Using VASP 6.6.1 with PBEsol, we looked for the biaxial strain in the (11-20) plane at which ZnS (P6_3mc) attains a refractive index at 193 nm of 2.280, accepting results within 0.006. Runs are available at -0.5, 0, +0.5 and +1 % and at no other settings.

The first run, at 0 %, gives 2.316.

Since the result is too high and one run alone does not show the direction, a second run followed at -0.5 %. It yields 2.371.

Following a straight line through the two most recent runs, we expect the target around +0.33 %. At +0.5 %, the nearest available setting, we obtain 2.277.

This meets the target of 2.280 within the tolerance, which concludes the search.